Among 11 crystals of space group Imma that contain oxygen, a crystal with a band gap of 2.91 eV is sought, within a tolerance of 0.10 eV. Each candidate is calculated in turn, with PBE in Quantum ESPRESSO 7.5. The geometries were not relaxed in these calculations but taken from an earlier relaxation with PBEsol. For all candidates, the mean atomic mass is available in advance. The values are as follows.

| candidate | mean atomic mass (u) |
|---|---|
| ZnNi2O4 | 35 |
| LiCo2O4 | 27 |
| LaLuZr2O7 | 55 |
| CsNbWO6 | 56 |
| LaGaO3 | 51 |
| MnFeNiO4 | 33 |
| KNbWO6 | 46 |
| SrTiO3 | 37 |
| ZnCdSiO4 | 39 |
| GaBiO3 | 65 |
| MgAlInO4 | 33 |

Earlier results for crystals of space group Imma that contain oxygen show that those with a higher mean atomic mass mostly have a larger band gap. This trend guides the choice of candidates here. The search began with LiCo2O4. Its band gap came out as 0.00 eV. Too low. Following the rule of thumb, LaGaO3 was chosen next for its higher mean atomic mass of 51 u, and it gave 3.56 eV. The straight line through the two latest results met the target at a mean atomic mass of about 47 u, and KNbWO6, at 46 u, was the nearest candidate left. It gave 2.88 eV. The result matches the target of 2.91 eV, so this is the crystal that was looked for. The search took three runs.